This search addresses the pressure at which ScGaN2 (P4/mmm) attains a density of 5.69 g/cm³ (tolerance 0.03 g/cm³), using SevenNet at the SevenNet-0 level. Runs could be performed at 0, 3, 6 and 12 GPa only.

At 0 GPa, a value of 5.50 g/cm³ is obtained. Because pressure raises the density and the current value was too low, 3 GPa was chosen for the next run, giving 5.57 g/cm³. Linear estimation based on the last two runs gives a setting of about 8.1 GPa. The run at 6 GPa, the closest available, results in 5.64 g/cm³. The change was in the correct direction yet insufficient. A run further along, at 12 GPa, yields 5.78 g/cm³. No setting meets the tolerance. The neighbouring settings 6 GPa and 12 GPa give results either side of the target of 5.69 g/cm³, but neither lies close enough. The nearer is 6 GPa, with 5.64 g/cm³, and a straight line between the two results reaches 5.69 g/cm³ at about 8.1 GPa.